Calculations with PBEsol, run in VASP, are used to find the biaxial strain in the (001) plane at which BaFe2As2 (I4/mmm) has a mean nearest-neighbour distance of 2.5192 Å to within 0.0010 Å. The choice of setting is confined to -1.2, 0, +1.2 and +2.4 %.

Starting at +1.2 % gives 2.5099 Å. Because stretching a crystal usually moves its atoms apart, a value that is too low points towards +2.4 %. That setting yields 2.5191 Å. That meets the target of 2.5192 Å within the tolerance, and the search stops after two runs.